# Locating the strain along [010] under uniaxial stress at which MgSiO3 (Cmcm) attains a given band gap

At what strain along [010] under uniaxial stress does the band gap of MgSiO3 (Cmcm) reach 4.69 eV, within 0.01 eV? We answer this with WC calculations in SIESTA. Runs are limited to -1, 0, +1 and +2 %, and no intermediate settings are available.

We begin at 0 %, which gives 4.79 eV. Because this is above the target and one run cannot show the trend, a second run at −1 % is needed. It yields 4.87 eV. Drawing a straight line through the two most recent points gives about +1.2 % for the target. The closest setting we can use is +1 %, and it yields 4.70 eV. This lies within the tolerance, and the search is complete after three runs in total.